## Finding the strain along [111] under uniaxial stress that gives MnSi (P2_13) the wanted uniaxial stress

The goal is a uniaxial stress of -2.9 GPa, within 0.6 GPa, for MnSi (P2_13). The setting to adjust is the strain along [111] under uniaxial stress, and each run uses LDA in GPAW. Runs can only be set up at the following settings: -1.6, -0.8, +0.8 and +1.6 %.

A first calculation at +1.6 % yields 6.1 GPa. So far the result is too high, and it is known that more stretching needs more tensile stress. The search therefore continues with +0.8 % and obtains 3.1 GPa. From a linear estimate based on the last two runs, the target lies near -0.80 %. The closest setting we can use is -0.8 %, giving -3.2 GPa. The target of -2.9 GPa is now met within the tolerance, and the search is complete.

For reference, here are the runs just described, listed in the order in which they were done.

| strain (%) | uniaxial stress (GPa) |
|---|---|
| 1.6 | 6.1 |
| 0.8 | 3.1 |
| -0.8 | -3.2 |